### Finding the pressure at which RbPb2I5 (I4/mcm) reaches a given lattice parameter a

To find the pressure that gives RbPb2I5 (I4/mcm) a lattice parameter a of 8.45 Å within 0.02 Å, I ran PBEsol calculations in VASP 6.6.1. Settings other than 0, 2, 4 and 6 GPa cannot be run.

Starting at 0 GPa gives 8.86 Å. The value so far is too high. Since pressure usually shortens the lattice parameters, the next run was 2 GPa, which gave 8.67 Å. The linear estimate from the last two runs is about 4.3 GPa. The closest setting available is 4 GPa, giving 8.53 Å. A linear estimate through the last two runs gives about 5.1 GPa. 6 GPa is the nearest setting there, with 8.41 Å. There is no setting that meets 8.45 Å within the tolerance. The results for the neighbouring settings 4 GPa and 6 GPa lie on either side of it, and neither is close enough. 6 GPa is the closer one, at 8.41 Å. Joining the two results with a straight line gives about 5.3 GPa for the target.